# The work function of sheets that contain tellurium: locating a match

Among 10 sheets that contain tellurium, which one has a work function of 4.91 eV (within 0.03 eV)? We compute candidates singly with PBE+D3(BJ) in Quantum ESPRESSO. From earlier calculations we already know the mean nearest-neighbour distance of every candidate. The table collects these values.

```
candidate                     form  mean nearest-neighbour distance (Å)
Ge2P2Te                   3 layers                                2.429
SiTe2                     2 layers                                2.710
SnTe2      turned 180°, Te over Sn                                2.972
As2TeC2               single layer                                2.088
InSbTe3               single layer                                2.974
LaTe3                     2 layers                                3.169
CuTe                      3 layers                                2.595
In2Te3                    3 layers                                2.940
B2TeS2       turned 180°, S over B                                2.046
In3Te4                    2 layers                                2.942
```

Earlier results for sheets that contain tellurium show that those with a larger mean nearest-neighbour distance mostly have a larger work function. We use this to guide the choice.

First we compute CuTe and find a work function of 4.41 eV. Since the value is too low, we choose InSbTe3, with a larger mean nearest-neighbour distance of 2.974 Å, and obtain 4.93 eV. That matches the target 4.91 eV within the tolerance, and the search stops at this crystal after two runs.